**Control of the density of Sc2TiBiO6 (R32) by the pressure**

For Sc2TiBiO6 (R32), we search for the pressure that gives a density of 5.929 g/cm³, within 0.020 g/cm³, using PBE as implemented in VASP. We compute this quantity only at 0, 2, 4 and 6 GPa.

We start at 4 GPa and obtain 5.890 g/cm³.

So far the value is too low. The known trend that pressure raises the density points toward 6 GPa, and the run there produces 5.975 g/cm³. The search ends without a match. Setting 4 GPa gives the closest result, 5.890 g/cm³, while the target of 5.929 g/cm³ falls between the values for 4 GPa and 6 GPa. Interpolating linearly, we estimate that the target corresponds to about 4.9 GPa.